## On the pressure required for a prescribed lattice parameter c of NaNO3 (R-3c)

The aim is to identify the pressure for which NaNO3 (R-3c) exhibits a lattice parameter c of 15.67 Å within 0.09 Å. The calculations employ PBEsol as implemented in VASP. The set of settings at which runs were possible comprises 0, 2.5, 5 and 7.5 GPa and no others.

We begin at 0 GPa, which gives 16.44 Å.

The value obtained so far is too high. Since pressure usually shortens the lattice parameters, the next run used 2.5 GPa, which gave 15.63 Å.

This falls within the tolerance, and the search is accordingly concluded.

The interpolated setting for exactly 15.67 Å is approximately 2.38 GPa.